Search for a target transverse speed of sound among crystals with the rock-salt structure

Calculations with r2SCAN in the unnamed code, carried out for one candidate at a time, are used to find which of 10 crystals with the rock-salt structure has a transverse speed of sound of 1.9 km/s within 0.1 km/s.

The table below lists the candidates together with their known mean atomic mass.

\begin{tabular}{lr}
\hline
candidate & mean atomic mass (u) \\
\hline
LuS & 104 \\
PbS & 120 \\
YS & 60 \\
CeS & 86 \\
ZnS & 49 \\
HfN & 96 \\
LaS & 85 \\
BaS & 85 \\
TaN & 97 \\
PbSe & 143 \\
\hline
\end{tabular}

For crystals with the rock-salt structure, previous results show a lower transverse speed of sound in most cases where the mean atomic mass is higher. This relation directs the search.

The first candidate is BaS, with a transverse speed of sound of 2.5 km/s. Since the result is too high, PbS is chosen next for its higher mean atomic mass (120 u). Its calculation yields 2.1 km/s. By a linear estimate, the target corresponds to a mean atomic mass of about 138 u. PbSe, whose mean atomic mass of 143 u is nearest among the remaining candidates, yields 1.9 km/s. This crystal thus meets the target of 1.9 km/s within the tolerance and ends the search after three runs.